I looked for a volume per atom of 25.1 Å³, within 1.0 Å³, among 12 crystals that contain chlorine. Each candidate was calculated in turn, using PBE+SOC in SIESTA.

Here are the candidates with their known mean atomic masses:

```
candidate           mean atomic mass (u)
NaClF2 (R-3m)                       24.1
K2ICl (P4/mmm)                      60.1
Ag3BrCl2 (P-6m2)                    79.1
Rb3BrCl2 (P-6m2)                    67.9
K4I3Cl (Pm-3m)                      71.6
K3BrCl2 (P-6m2)                     44.7
CsCl (rock salt)                    84.2
RbKCl2 (P4/mmm)                     48.9
Cs2CdHgCl6 (Fm-3m)                  79.2
LiCl (rock salt)                    21.2
CaMgAsCl (Pmm2)                     43.7
In3BrCl2 (P-6m2)                    82.5
```

I chose by mean atomic mass. In earlier results for crystals that contain chlorine, crystals with a higher mean atomic mass mostly have a larger volume per atom.

1. The first candidate was LiCl. Its volume per atom came out at 17.3 Å³.
2. That falls short. A crystal with a higher mean atomic mass should help, so I ran CaMgAsCl, whose mean atomic mass is 43.7 u. It gave 24.7 Å³.

This one fits, so I stopped here.